At what biaxial strain in the (001) plane does the volume per atom of ZrTaPb2O6 (P4/mmm) reach 14.173 Å³, within 0.020 Å³? Calculations with SevenNet-l3i5 in SevenNet 0.13.0 answer this. The choice of setting is limited to -2.25, -1.5, -0.75 and 0 %.

The first setting tried is -1.5 %. It yields 14.032 Å³.

Current value: too low. Because stretching a crystal usually gives it more volume, we move to -0.75 %. Result: 14.179 Å³. This is within the tolerance. The search ends.